# Screening of crystals that contain hafnium for a given formation energy

Which of 11 crystals that contain hafnium has a formation energy of -0.5854 eV/atom, within 0.0400 eV/atom? Formation energy is calculated for one candidate at a time with PET-OMAD-S in UPET 0.3.1.

Earlier calculations give the following volume per atom for each candidate.

```
candidate      structure  volume per atom (Å³)
HfC             P6_3/mmc                 14.65
Zr5Hf             P6/mmm                 22.08
Hf2NbN3             Cmmm                 11.12
HfNbSiGe            Pmm2                 16.96
Hf3CN2            P6_322                 11.68
ZrHfPd2Si4            Pm                 15.83
HfTa3Si4              Pm                 15.42
HfW2Si6             C222                 14.05
MgHf2ZnAl8N12         Cm                 11.37
HfTaC2            P4/nmm                 11.52
HfWCN               P3m1                 11.05
```

Trend used for selection, valid for crystals that contain hafnium: a larger volume per atom usually goes with a higher formation energy, according to earlier results.

The search starts with HfNbSiGe, which gives -0.4583 eV/atom. Above target. A candidate with a smaller volume per atom is taken: ZrHfPd2Si4, volume per atom = 15.83 Å³, giving -0.5845 eV/atom. The result matches -0.5854 eV/atom, so this crystal is the one sought. The search ends after two runs.